# Minimum direct gap of GaInSe2 (P6_3mc) as a function of number of layers, and where it meets the target

At what number of layers does the minimum direct gap of GaInSe2 (P6_3mc) come to 0.8 eV, within 0.1 eV? The runs below, done with PBE+D3(BJ) in VASP, answer this. Keep in mind that we can run it at 1, 2, 3 and 4 layers, and at no other setting.

At 1 layer, the first calculation gave 1.6 eV.
The first run was at one end of the available settings, and its result came out too high. That leaves only the settings on one side, so the next run used 2 layers, which gives 1.1 eV.
That step went the right way but not far enough, so the next run was at 3 layers, further on. It gave 0.8 eV.
That meets the target within the tolerance, so there was no need to go further. In all, the search used three runs.